Worked example: searching crystals of space group P3m1 that contain sulfur for a given band gap

We are given 15 crystals of space group P3m1 that contain sulfur and need one with a band gap of 1.30 eV, to within 0.08 eV. Candidates are calculated one by one using PBE in VASP.

Earlier calculations give the following values of formation energy for the candidates.

| candidate | formation energy (eV/atom) |
|---|---|
| Mg8Te3Se4S | -1.1066 |
| Cd3PbSeS3 | -0.5524 |
| Mg5Zn3SeS7 | -1.1533 |
| KLiSO | -1.0214 |
| Mg2Hg2SeS3 | -0.7411 |
| MgZnS2 | -1.0994 |
| Zn3Hg3TeS5 | -0.3783 |
| MgHgS2 | -0.7589 |
| MnZnS2 | -0.6532 |
| GaCuS2 | -0.4817 |
| MgCdS2 | -1.0247 |
| Zn6SeS5 | -0.7803 |
| Zn3CdS4 | -0.7380 |
| Cu3SeS2 | -0.1567 |
| Hg2PbSeS2 | -0.2115 |

Earlier results for crystals of space group P3m1 that contain sulfur show that those with a higher formation energy mostly have a smaller band gap. This guides the choice of the next candidate. A first calculation on Mg5Zn3SeS7 returns 1.96 eV. To bring the result down, the search picks a crystal with a higher formation energy: Zn6SeS5 (-0.7803 eV/atom). It gives 1.47 eV. From a linear estimate, the target corresponds to a formation energy near -0.6509 eV/atom. The closest remaining crystal is MnZnS2, at -0.6532 eV/atom, and its result is 0.25 eV. Drawing a straight line through the last two points suggests a formation energy of roughly -0.7626 eV/atom. We take MgHgS2, with -0.7589 eV/atom, and obtain 0.76 eV. After four runs, the search stops. Given the results and the guiding rule, the wanted crystal should have a formation energy between -0.7803 eV/atom and -0.7589 eV/atom, yet no candidate still untried lies in that range. Of all the crystals computed, Zn6SeS5 came closest, with 1.47 eV.